**Finding the strain along [100] under uniaxial stress that gives ScInN2 (Pm) a desired volume per atom**

The question here is at which strain along [100] under uniaxial stress the volume per atom of ScInN2 (Pm) reaches 12.07 Å³, within 0.02 Å³. Calculations with PBEsol in VASP are used to answer it. Calculations are available only at the following settings: -3, -1.5, 0, +1.5 and +3 %.

The search opens with a run at 0 %, which gives 11.89 Å³.

With the result too low, we can rely on a simple physical fact: stretching a crystal usually gives it more volume. The setting that this suggests next is +1.5 %, and it gives 11.99 Å³.

A straight line through the last two runs reaches the target at about +2.7 %. The nearest available setting is +3 %, which gives 12.08 Å³.

This is within the tolerance, so the search ends here after three runs.